This entry determines the biaxial strain in the (001) plane at which Sr3NbGaO7 (I4mm) attains an in-plane stress of -2.3 GPa, within a tolerance of 0.5 GPa. The calculations use PBEsol and were run in VASP. Only the settings -2, -1, +1 and +2 % are accessible to calculation.

A first calculation at +2 % yields 4.8 GPa. At this stage the result is too high. It is known that more stretching needs more tensile stress, and the search therefore moves to +1 %, where the value is 2.5 GPa.

According to a straight line through the last two points, the target lies at about -1.1 %. Of the available settings, -1 % is nearest. It yields -2.6 GPa. The result is thus close enough to the target, and the search is complete after three runs.